# Selecting among crystals of space group P6_3/mmc by Debye temperature

Which of 11 crystals of space group P6_3/mmc has a Debye temperature of 204.9 K, within 10.0 K? To answer this, the candidates are calculated one at a time with PBEsol in VASP. The following table collects known values. It lists the volume per atom of each candidate, as found in earlier calculations.

```
candidate  volume per atom (Å³)
Sn                       34.894
Rb3As                    41.836
Li2MgPb                  22.064
SrAl2As2                 24.436
BaLiBi                   32.107
Zr2RuN                   14.781
TiAlAu                   15.926
ScAl3C3                  11.518
NbPt3                    15.370
Ti3Al                    16.086
LiNbS2                   15.353
```

The choice is guided by earlier results. For crystals of space group P6_3/mmc, those with a larger volume per atom mostly show a lower Debye temperature. The first candidate is SrAl2As2. Its Debye temperature comes out as 354.8 K. The result is too high. The next candidate is BaLiBi, with a larger volume per atom of 32.107 Å³. It gives 200.8 K. The value is close enough to 204.9 K. This crystal is therefore the answer.